Using PBEsol in VASP, we look for the biaxial strain in the (100) plane that brings the mean nearest-neighbour distance of Sr2SnO4 (I4/mmm) to 2.165 Å, within 0.003 Å. We restrict the search to -2, -1, 0, +1 and +2 %, since these are the only settings at which a run is possible.

We start with +1 % and obtain 2.152 Å. The last value is too low, and stretching a crystal usually moves its atoms apart. So we step to +2 %, where the calculation returns 2.164 Å. This result meets the target within the tolerance, and the search ends.